The aim here is to find the strain along [001] under uniaxial stress at which the volume per atom of Sr2TaGaO6 (I4/m) comes to 12.661 Å³, within 0.006 Å³. Each step is a PBE calculation run in CP2K. Calculations are available only at -3, -2, -1 and 0 %, so the answer has to be one of these settings.

A first calculation at −3 % yields 12.539 Å³. The value so far is too low. Since stretching a crystal usually gives it more volume, the next setting to try is −2 %, which gives 12.579 Å³. The linear estimate from the last two runs is about 0.0 %. The nearest setting we can use is 0 %, giving 12.662 Å³. This is within the tolerance, so the search ends here.

Here, in the order they were made, are all the runs discussed above.

```json
[
  {"strain (%)": -3, "volume per atom (Å³)": 12.539},
  {"strain (%)": -2, "volume per atom (Å³)": 12.579},
  {"strain (%)": 0, "volume per atom (Å³)": 12.662}
]
```